For V3Mn3Sn2 (Amm2), the biaxial strain in the (001) plane was sought at which the volume per atom equalled 14.041 Å³ to within 0.020 Å³. The runs used PBEsol in VASP 6.6.1. The workflow allowed runs at -1.6, -0.8, 0, +0.8 and +1.6 % and at no other settings.

At 0 %, the first run gave 14.162 Å³. The current value was too high, and stretching a crystal usually gives it more volume. Accordingly, -0.8 % was chosen as the next setting. Its run gave 14.050 Å³. This value was accepted as within the tolerance, which ended the search.